The aim was to identify the biaxial strain in the (10-10) plane at which BaO (NiAs type) has a density of 6.24 g/cm³, within 0.01 g/cm³. To this end, HSE06 calculations were carried out with VASP 6.6.1. No runs are possible at settings other than -3, -2, -1 and 0 %.

The search was started at −1 %, where 6.31 g/cm³ was found. The value obtained so far was too high. Since stretching a crystal usually lowers its density, the search moved to 0 %, which gave 6.24 g/cm³. The deviation from the target of 6.24 g/cm³ is smaller than the tolerance, and the search was stopped at this point.